The task is to find the strain along [010] under uniaxial stress at which MgZn3O4 (Amm2) has a volume per atom of 11.770 Å³, to within 0.007 Å³. The calculations use r2SCAN in VASP 6.6.1. Our choice is restricted to -2.4, -1.6, -0.8 and 0 %, because these are the only settings at which a run can be done.

The first run, at 0 %, gives 11.838 Å³. The value so far is too high. Since stretching a crystal usually gives it more volume, the next run uses -1.6 %, which gives 11.787 Å³. Drawing a straight line through the last two points, we expect the target at about -2.13 %. At -2.4 %, the nearest setting we can use, the result is 11.754 Å³. The settings -2.4 % and -1.6 % are neighbours, and 11.770 Å³ lies between their results. Since neither is close enough, we report -2.4 % as the nearest, with 11.754 Å³. A straight line between the two results would give 11.770 Å³ at about -2.01 %.